The question is at which biaxial strain in the (0001) plane the band gap of Al2O3 (R-3c) reaches 6.28 eV, within 0.03 eV. I answered it with PBE calculations in FLEUR. I took structures that had already been relaxed with PBEsol. The settings available to me are -0.75, 0, +0.75 and +1.5 %, and nothing in between.

Starting at 0 %, I got 6.13 eV. The result falls short of the target. One run can't tell me which way to move, so I tried +1.5 % as well. It came out at 5.68 eV. Drawing a straight line through the last two points puts the target near -0.50 %. The nearest setting I can use is -0.75 %. It gives 6.30 eV. That result meets the target within the tolerance. No further runs are needed.

This table gives each run in the order I made it.

```
strain (%)  band gap (eV)
0                    6.13
1.5                  5.68
-0.75                6.30
```